Finding a crystal with a given electronic permittivity among crystals of space group Pnma

Among 13 crystals of space group Pnma, we looked for a crystal whose electronic permittivity came to 4.72, to within 0.10, running PBEsol in VASP for one candidate at a time.

From earlier calculations we already had the minimum direct gap of each candidate, listed below.

| candidate | minimum direct gap (eV) |
|---|---|
| PbBr2 | 3.2 |
| YbH2 | 3.7 |
| ZnSiO3 | 3.7 |
| KNaS | 2.5 |
| GaHO2 | 3.6 |
| NaSbO3 | 1.5 |
| SrZrO3 | 3.8 |
| CaLiN | 1.5 |
| CsCSN | 4.2 |
| CaTiO3 | 2.4 |
| ThO2 | 3.4 |
| NaNbO3 | 2.0 |
| ScHO2 | 4.7 |

The choice was guided by earlier results for crystals of space group Pnma, where those with a larger minimum direct gap mostly had a lower electronic permittivity. We picked CaTiO3 to start with, and it came out at 6.33. To bring the value down, the next pick had a larger minimum direct gap. It was SrZrO3, whose minimum direct gap was 3.8 eV, and the result was 4.67. That matched the target of 4.72, and the search ended after two runs.